Calculations with PBEsol, performed in VASP, are used to find the biaxial strain in the (0001) plane that brings the c-axis product of resistivity and mean free path of PdTe2 (CdI2 type) to 14.07 ×10⁻¹⁶ Ω m² within 0.10 ×10⁻¹⁶ Ω m². The settings accessible to the calculations are restricted to 0, +1, +2 and +3 %.

Starting at +3 %, the calculation yields 15.24 ×10⁻¹⁶ Ω m². A value that was too high was obtained at the extreme setting used first, so that only one side of the range was left to be searched. The calculation with +1 % gave 14.10 ×10⁻¹⁶ Ω m². Since the deviation from 14.07 ×10⁻¹⁶ Ω m² is within the tolerance, this setting was accepted and the search was terminated after two runs.